Among 14 crystals that contain bismuth, one is sought whose band gap equals 0.82 eV within 0.10 eV. Each candidate is calculated in turn with PBEsol in Quantum ESPRESSO.

From earlier calculations, the formation energy is known for every candidate. The values are shown below.

```
candidate,structure,formation energy (eV/atom)
Li2PbBiP,P4mm,-0.169
ScBiO3,cubic perovskite,-2.118
Rb3BiCl6,Fm-3m,-1.601
ScBiO3,R3m,-2.379
GaInBiAs,Pmm2,-0.037
Sn2Pb4Bi2O13,Imm2,-1.237
GaBiN2,R-3m,0.408
LaIn4Bi3O12,Pm,-1.693
BaNaSnBiO6,F-43m,-1.623
Ba5Bi3,P6_3/mcm,-0.924
BiSbTe2S,Pm,-0.186
LiNbAgBiO6,R3,-1.533
Bi4Te2Se,R-3m,-0.208
YBi2ClO4,P4/mmm,-2.093
```

For crystals that contain bismuth, earlier results show a general trend: where the formation energy is higher, the band gap is mostly smaller. This trend guides the choice.

The search begins with ScBiO3 (R3m), and the calculation gives 2.76 eV. The result lies above the target, so the search turns to Ba5Bi3, whose formation energy of -0.924 eV/atom is higher. Its calculated value is 0.00 eV. A linear estimate from the last two results suggests a formation energy of roughly -1.356 eV/atom. The closest remaining candidate is Sn2Pb4Bi2O13 (-1.237 eV/atom), which yields 0.91 eV. This is close enough to the target of 0.82 eV, and the search among the crystals ends here.